# Minimum direct gap of ZnS (R3m) as a function of pressure

Calculations with HSE06 in the unnamed plane-wave code are used to find the pressure at which ZnS (R3m) attains a minimum direct gap of 3.66 eV, to within 0.02 eV. The geometries used here come from an earlier relaxation with PBEsol. Calculations are available only at the settings 0, 3, 6 and 9 GPa.

The first run, at 0 GPa, gives 3.50 eV. The value from the first run, made at the end of the available range, is too low. The search accordingly moves to the settings that remain on one side, beginning with 3 GPa, which gives 3.67 eV. This satisfies the tolerance, which concludes the search. Interpolation between the runs places a value of exactly 3.66 eV at about 2.82 GPa.